Using VASP and PBEsol, the minimum direct gap of 15 crystals that contain aluminium is calculated candidate by candidate until one reaches 4.80 eV within 0.10 eV. Earlier calculations give the following values of volume per atom for the candidates.

```
candidate,structure,volume per atom (Å³)
LuScAl2O6,R3,9.94
MgAl4PbO8,F-43m,10.73
Y6AlInN8,P-42m,16.47
Sc4Al3GaN8,Pm,10.00
HfAl4Si2GeO14,Cm,10.84
AlGa4InP6,R3,20.95
AlAs,P4_2/mnm,24.04
AlIn2Sb3,Cm,32.76
Al2Ga4As5P,P3m1,22.33
YSc2Al2N5,Immm,10.90
ZnAlNO,Pmc2_1,11.06
Al3InN4,Pm,11.61
AlAgSe2,P-4m2,24.08
Al2GaIn3As3P3,Cm,24.06
AlGa3Sb2As2,Cm,25.70
```

Earlier results for crystals that contain aluminium show that those with a larger volume per atom mostly have a smaller minimum direct gap. This guides the choice of the next candidate. A first calculation on Al2Ga4As5P returns 0.74 eV. Too low, then. Next is LuScAl2O6, whose volume per atom of 9.94 Å³ is smaller, and it yields 4.86 eV. That result matches the target of 4.80 eV, and the search stops after two runs.